Problem: which of 10 indium-doped crystals that contain oxygen has a change in volume per atom of -3.6 % within 0.1 %? The change in volume per atom is calculated one candidate at a time with r2SCAN in the unnamed code.

For each candidate, the distance to the site's neighbours is available from earlier calculations. The values are these:

```
candidate  crystal structure                      defect  mean distance to neighbours (Å)
PbO2                    Pa-3  In-doped, cell of 24 atoms                           2.1886
TiZnO3                   R-3  In-doped, cell of 40 atoms                           2.1625
GeO2                P4_2/mnm  In-doped, cell of 24 atoms                           2.0769
ZrSiO4                I4_1/a  In-doped, cell of 60 atoms                           2.0138
Mg2GeO4               spinel  In-doped, cell of 56 atoms                           2.0352
BiVO4                 I4_1/a  In-doped, cell of 24 atoms                           2.3380
MgZnSiO4                Imma  In-doped, cell of 56 atoms                           2.1548
SrLu2O4                 Cmcm  In-doped, cell of 28 atoms                           2.6120
MgZn5O6                   Cm  In-doped, cell of 36 atoms                           2.0858
MgZn4O5                  R3m  In-doped, cell of 30 atoms                           2.1006
```

In earlier results for indium-doped crystals that contain oxygen, the change in volume per atom mostly falls as the distance to the site's neighbours rises: a larger distance to the site's neighbours goes with a smaller change in volume per atom. The candidates are chosen accordingly.

Starting with In-doped MgZn5O6, the calculated change in volume per atom is 2.5 %. Too high. Next: In-doped BiVO4, with a larger distance to the site's neighbours (2.3380 Å). Result: -3.6 %. This crystal is the one sought, and the search ends after two runs.